W3MoS8 (Cm): adjusting the share of W replaced by Ta to reach a given formation energy

We want to know the share of W replaced by Ta for which the formation energy of W3MoS8 (Cm) comes to −1.0395 eV/atom within 0.0080 eV/atom. Calculations with PBE+D3(BJ), carried out in GPAW 26.7.0, will tell us. For this task, the runs have been set up at 0, 33.3, 66.7 and 100 % and at no other settings.

As a starting point we take 100 %, and the result is −1.1421 eV/atom.

Run one took an extreme setting and fell short. Settings on one side are all that is left. Trying 66.7 % gives −1.0842 eV/atom.

If we draw a straight line through the two most recent results, it meets the target near 41 %. We therefore run at 33.3 %, the closest setting we can use, and get −1.0353 eV/atom.

This result is within the tolerance, which completes the search.

The table below lists every run described above, in the order in which it was carried out.

| share replaced (%) | formation energy (eV/atom) |
|---|---|
| 100 | −1.1421 |
| 66.7 | −1.0842 |
| 33.3 | −1.0353 |